At which biaxial strain in the (001) plane does the band gap of ZnS (zinc blende) come to 2.451 eV within 0.003 eV? This was determined from a series of PBEsol+D3 calculations performed with SIESTA. Runs are available at -1, 0, +1 and +2 % and at no other settings.

Starting at 0 %, we obtain 2.443 eV.

The result is under the target. A second calculation at −1 %, performed to find out which direction to follow, gives 2.451 eV.

With the target of 2.451 eV now matched within the tolerance, the search ends after two runs.